### Searching among crystals of space group P3m1 for a chosen c-axis product of resistivity and mean free path

To find a crystal among 14 crystals of space group P3m1 whose c-axis product of resistivity and mean free path is 11.285 ×10⁻¹⁶ Ω m², within 1.000 ×10⁻¹⁶ Ω m², we run PBEsol calculations in the unnamed code for one candidate at a time.

The following table gives the Fermi velocity of the candidates, as found in earlier calculations.

```
candidate  mean Fermi velocity (×10⁵ m/s)
AgRh                                3.387
CuAg2Ru                             4.014
NbVC                                2.362
AlCuPt                              6.961
TaMoAsC                             3.119
TiIn2Ag                             2.668
CuPd2Sb                             5.219
AuPd2Sn                             5.247
ZrNbSi                              4.414
NbVCO                               3.061
HfWC                                2.261
VMoSiC                              2.519
Ti2AlRu                             2.647
AgPt2Ru                             3.245
```

In earlier results for crystals of space group P3m1, the Fermi velocity and the c-axis product of resistivity and mean free path mostly move in opposite directions, those with a higher Fermi velocity having a smaller c-axis product of resistivity and mean free path. We follow this trend in choosing.

The search opens with NbVC, whose c-axis product of resistivity and mean free path is 19.944 ×10⁻¹⁶ Ω m². Since the result is too high, we move to AgPt2Ru, whose Fermi velocity of 3.245 ×10⁵ m/s is higher. Its result is 11.256 ×10⁻¹⁶ Ω m². It matches the target of 11.285 ×10⁻¹⁶ Ω m², and the search stops with this crystal.